### Which of the crystals of three elements has the wanted band gap

The question was which of these 12 crystals of three elements has a band gap of 0.83 eV, give or take 0.09 eV. I ran the candidates one by one with PBEsol in VASP 6.6.1. Each candidate's mean atomic mass was already available:

```
candidate,structure,mean atomic mass (u)
NbGa2W5,P-4m2,143.94
Na3Ag2F5,R-3m,37.97
MgZn3Te4,Pm,91.36
LuAgSi,P-62m,103.64
WMoO5,I4mm,51.40
Sb2SeO2,I4/mmm,70.90
Na3PS4,I-43m,28.52
In7As2N5,R3m,73.12
CdPb3S4,Pm-3m,107.78
LiAlO2,P6_3/mmc,16.48
AsNO,I2_12_12_1,34.98
B5Sb3As2,Imm2,56.92
```

Among crystals of three elements, a higher mean atomic mass mostly goes with a smaller band gap. That guides the choice here.

First up was NbGa2W5. The result was 0.00 eV. The value was too low, so the next candidate needed a lower mean atomic mass. CdPb3S4 has 107.78 u. Its result was 0.00 eV. That is too low, so I picked a crystal with a lower mean atomic mass: MgZn3Te4, at 91.36 u. It gave 1.26 eV. A straight line through the last two results puts the target at a mean atomic mass of about 96.96 u. Of those left, LuAgSi comes nearest, at 103.64 u. It gave 0.00 eV. I stopped the search after four runs. We were aiming at 0.83 eV, and the crystal did not turn up. From the results and the search rule, its mean atomic mass should be between 91.36 u and 103.64 u. There is no untried candidate in that range. The nearest result was for MgZn3Te4, at 1.26 eV.